We screen 15 crystals of four elements for an effective electron mass of 0.35 mₑ, with a tolerance of 0.04 mₑ. Each calculation uses LDA in GPAW and treats a single candidate. Structural relaxation preceded these calculations and used PBEsol.

Known values of the band gap, from earlier calculations, are listed for each candidate in the table.

```
candidate           band gap (eV)
Mg2Zn2Te3Se (Pm)             0.65
CaHfAl2O6 (Imm2)             4.07
MgSnPbBr6 (P312)             1.64
Al4SbAs2P (Pmm2)             0.62
AlCd2AgTe4 (I-42m)           0.73
Ca3AsPO8 (R3m)               4.37
Rb2IBrO6 (R3m)               3.00
MgZn4CdO6 (P3)               0.86
MgZn2CdO4 (Pm)               0.64
TiSnPb2S6 (Amm2)             0.94
MgZn8CdSe10 (Pm)             1.02
MgZnGeO4 (Imma)              1.99
K2PdBrCl3 (Amm2)             1.27
ZrHfPb2O6 (P4mm)             2.08
Hf2SiGeO8 (I-4)              4.43
```

Earlier results for crystals of four elements show that a larger band gap mostly goes with a larger effective electron mass. This trend guides the choice of candidates.

1. Our first candidate, AlCd2AgTe4, yields 0.07 mₑ.
2. The result undershoots. A larger band gap should help, so we take MgSnPbBr6 (1.64 eV). It returns 0.33 mₑ.

With this result inside the tolerance, the search identifies this crystal and stops.